Tuning the volume per atom of Ba2ZrPbO6 (P4/mmm) by strain along [001] under uniaxial stress

Using SevenNet with SevenNet-0, we change the strain along [001] under uniaxial stress for Ba2ZrPbO6 (P4/mmm) until its volume per atom lies within 0.02 Å³ of 15.93 Å³. Only -1, 0, +1 and +2 % are available as settings for the runs.

At -1 %, the first result is 15.81 Å³. The value so far is too low. Since stretching a crystal usually gives it more volume, the next setting is +1 %, which gives 15.99 Å³.

The linear estimate from the last two runs is about +0.3 %, so the next run is at 0 %, the closest available setting: 15.90 Å³. Neither 0 % nor +1 %, two neighbouring settings, gives a result within the tolerance, although 15.93 Å³ lies between their results. 0 % comes closest with 15.90 Å³. The interpolated setting is about +0.3 %.